# Finding the thickness of a film with (100) faces that gives SiO2 (P4_12_12) a chosen ionisation energy

We want to find the thickness of a film with (100) faces at which SiO2 (P4_12_12) has an ionisation energy of 8.6 eV, give or take 0.1 eV. To get there we run PBE0@PBE calculations in GPAW. One thing to keep in mind is that the structures were relaxed with PBE before these calculations were done. Keep in mind that runs are possible only at 5.1, 7.6, 10.2 and 12.7 Å, and at no other setting.

We begin at 7.6 Å, which gives 9.8 eV. That is too high, and from one run we can't tell which way to go. So we try 5.1 Å as well, which gives 10.3 eV. We moved away from the target there. So the next run is on the other side, at 10.2 Å, and gives 8.9 eV. We moved in the right direction but fell short. The next run is further on, at 12.7 Å, and gives 8.7 eV. That falls within the tolerance, so we are done.